Searching crystals with the bcc structure for a target Young's modulus

This section describes a search over 15 crystals with the bcc structure. The target is a Young's modulus of 260.0 GPa, with a tolerance of 10.0 GPa, and each Young's modulus is computed with PET-MAD-S 1.6 in UPET 0.3.1, one candidate at a time. The table below gives the mean nearest-neighbour distance for each candidate, taken from earlier calculations.

<table>
<tr><th>candidate</th><th>mean nearest-neighbour distance (Å)</th></tr>
<tr><td>Sr</td><td>4.17</td></tr>
<tr><td>Na</td><td>3.66</td></tr>
<tr><td>Mo</td><td>2.74</td></tr>
<tr><td>V</td><td>2.60</td></tr>
<tr><td>Tl</td><td>3.41</td></tr>
<tr><td>Li</td><td>3.03</td></tr>
<tr><td>Ba</td><td>4.34</td></tr>
<tr><td>Ca</td><td>3.82</td></tr>
<tr><td>Cs</td><td>5.35</td></tr>
<tr><td>Ta</td><td>2.87</td></tr>
<tr><td>Mg</td><td>3.08</td></tr>
<tr><td>K</td><td>4.61</td></tr>
<tr><td>Sb</td><td>3.27</td></tr>
<tr><td>W</td><td>2.75</td></tr>
<tr><td>Nb</td><td>2.87</td></tr>
</table>

In crystals with the bcc structure, as earlier results show, the Young's modulus mostly decreases as the mean nearest-neighbour distance becomes larger. This served as our guide in the search.

First we calculate Nb and obtain 23.0 GPa. To bring the value up, we take Mo, which has a smaller mean nearest-neighbour distance (2.74 Å). This gives 256.1 GPa. This is within the tolerance of the target value, so this crystal is the one we wanted and no further candidates need to be checked.